Choosing the strain along [100] under uniaxial stress that gives ZrTi4N5 (I4/m) its target mean nearest-neighbour distance

We seek the strain along [100] under uniaxial stress at which ZrTi4N5 (I4/m) has a mean nearest-neighbour distance of 2.050 Å (tolerance 0.005 Å). The mean nearest-neighbour distance is calculated with PBEsol, using the unnamed plane-wave code. Restrict the search to -4.5, -3, -1.5 and 0 %, since these are the only settings at which runs can be carried out.

Starting at 0 %, the calculation gives 2.083 Å.

The current result is too high. Given that stretching a crystal usually moves its atoms apart, -3 % is the sensible next choice, and it yields 2.064 Å.

A straight line through the two latest results meets the target near -5.2 %, so the next run is at -4.5 %: 2.041 Å.

Neither -4.5 % nor -3 % gives a result within the tolerance, although the target of 2.050 Å lies between them and no setting exists in between. The closest result is that of -4.5 %, namely 2.041 Å. A straight line through the two results meets the target at about -3.9 %.